We ask at which biaxial strain in the (001) plane the band gap of ScOF (P2_1/c) reaches 7.721 eV, within 0.010 eV. GLLB-SC calculations in GPAW 26.7.0 answer this. All geometries had been optimized with r2SCAN before this work. Calculations are available only at -1, 0, +1 and +2 %.

At +2 %, the result is 7.483 eV.
The search began at an end of the available settings. That result falls short of the target. The next candidate is 0 %, on the only side left. It yields 7.716 eV.
This is within the tolerance of the target, so the search stops.